Locating a given mean nearest-neighbour distance among crystals that contain tin

The aim was to find which of 13 crystals that contain tin had a mean nearest-neighbour distance of 3.030 Å, within 0.040 Å. The mean nearest-neighbour distance was calculated with PBE in the unnamed plane-wave code for one candidate at a time.

For all candidates, the mean atomic mass was available beforehand. The values are listed below.

| candidate | structure | mean atomic mass (u) |
|---|---|---|
| SnO2 | Pbcn | 50.2 |
| HgSnPb4S6 | P-3m1 | 111.7 |
| Sn4PbTe4Se | I4mm | 127.1 |
| GeSn3O8 | P-4m2 | 46.4 |
| ZnSn | I-4m2 | 92.0 |
| Ca2RuSnO6 | P4/mmm | 39.6 |
| GeSnF4 | C222_1 | 44.6 |
| NbSiSnC | P3m1 | 62.9 |
| SiSn3S8 | Pmmm | 53.4 |
| SnPb2Se3 | P-3m1 | 128.3 |
| La4InGe4Sn | P4/m | 108.0 |
| Cu3AuSn4 | C2/m | 107.8 |
| SrCaSn2O6 | Pmm2 | 46.1 |

Earlier results for crystals that contain tin showed that those with a higher mean atomic mass mostly had a larger mean nearest-neighbour distance, and this guided the choice of candidates.

Cu3AuSn4 was calculated first, and its mean nearest-neighbour distance was found to be 2.640 Å. As the value fell short of the target, the next candidate was SnPb2Se3, whose mean atomic mass was higher at 128.3 u. The result was 3.072 Å. A straight line through the last two results put the target at a mean atomic mass of about 126.3 u. Of the candidates left, Sn4PbTe4Se came nearest, at 127.1 u, and it gave 3.041 Å. The crystal was therefore the one sought, and the search concluded.